### A crystal with the wanted volume per atom among crystals of space group P-4

The question was which of these 12 crystals of space group P-4 has a volume per atom of 27.463 Å³, give or take 0.200 Å³. I ran the candidates one by one with PBEsol in GPAW.

These are the known mean atomic masses of the candidates:

```
candidate,mean atomic mass (u)
Ti3SnS8,43.2
Ge3SnSe8,80.7
NaLi3Ga4S8,36.2
Hf3SnSe8,107.2
Ti3SnSe8,74.5
Na3LiGa4S8,38.2
MgCdSi2As2P2,50.6
Ti3SnO8,32.5
ZnHgSiSe2S2,73.7
InCuSeS,72.3
Si3SnSe8,69.6
GaAgSeS,72.2
```

I chose by mean atomic mass. In earlier results for crystals of space group P-4, crystals with a higher mean atomic mass mostly have a larger volume per atom. The first candidate was Ge3SnSe8. Its volume per atom came out at 27.701 Å³. The value was too high, so the next candidate needed a lower mean atomic mass. Ti3SnSe8 has 74.5 u. Its result was 27.416 Å³. This one fits, so I stopped here.